Using PBEsol in CP2K 2026.2, we calculate the Young's modulus of 15 crystals that contain barium one at a time until one comes to 61 GPa, within 9 GPa. For each candidate, the formation energy is available from previous calculations and is listed below.

<table>
<tr><th>candidate</th><th>structure</th><th>formation energy (eV/atom)</th></tr>
<tr><td>BaTaAsO2</td><td>P4/mmm</td><td>−1.886</td></tr>
<tr><td>BaSr3Sb2O</td><td>I4mm</td><td>−1.607</td></tr>
<tr><td>BaSiO3</td><td>cubic perovskite</td><td>−2.608</td></tr>
<tr><td>BaCl2</td><td>fluorite</td><td>−2.672</td></tr>
<tr><td>Ba2TaSnO6</td><td>P4/mmm</td><td>−2.638</td></tr>
<tr><td>Ba3GaO</td><td>Pm-3m</td><td>−1.178</td></tr>
<tr><td>Ba2ZrNbO6</td><td>Fm-3m</td><td>−3.158</td></tr>
<tr><td>Ba3InO</td><td>Pm-3m</td><td>−1.269</td></tr>
<tr><td>Ba2CuTeSe6</td><td>I4/m</td><td>−0.838</td></tr>
<tr><td>BaTaPO2</td><td>P4/mmm</td><td>−2.041</td></tr>
<tr><td>BaSnPCl</td><td>R3m</td><td>−1.195</td></tr>
<tr><td>Ba2ZrTiO6</td><td>Fm-3m</td><td>−3.311</td></tr>
<tr><td>Ba2NbGaO6</td><td>P4/mmm</td><td>−2.717</td></tr>
<tr><td>BaGeO3</td><td>cubic perovskite</td><td>−2.158</td></tr>
<tr><td>Ba2TiRuO6</td><td>Fm-3m</td><td>−2.553</td></tr>
</table>

For crystals that contain barium, earlier results suggest that the Young's modulus is mostly lower where the formation energy is higher. We let this guide the search.

Our first choice is Ba2ZrTiO6. Its Young's modulus is 265 GPa. To bring the result down, we choose BaTaAsO2, whose formation energy is higher at −1.886 eV/atom. The calculation gives 187 GPa. The result is above the target, so we pick a crystal with a higher formation energy. Ba2CuTeSe6, at −0.838 eV/atom, gives 38 GPa. Drawing a straight line through the last two points, we expect the target at a formation energy of roughly −1.000 eV/atom. Ba3GaO, with −1.178 eV/atom, is nearest among those left. Its result is 51 GPa. A straight line through the last two results puts the target at a formation energy of about −1.440 eV/atom. Of the candidates left, BaSr3Sb2O comes nearest (−1.607 eV/atom), and it gives 63 GPa. This is the crystal we were looking for, and the search ends here.